# Determination of the biaxial strain in the (001) plane that sets the mean nearest-neighbour distance of MnHgSeS (Cm)

For MnHgSeS (Cm), the biaxial strain in the (001) plane is varied until the mean nearest-neighbour distance equals 2.4291 Å within 0.0020 Å. Each run uses PBEsol in VASP. For this search, runs are limited to 0, +1.5, +3 and +4.5 %.

The search starts at 0 %, which gives 2.4189 Å. The current value is too low. Since stretching a crystal usually moves its atoms apart, the next run moves to +3 %, which gives 2.4419 Å. A straight line through the two latest results gives about +1.3 %. The nearest setting that can be used is +1.5 %. It gives 2.4305 Å. The result matches 2.4291 Å within the tolerance. The search ends here.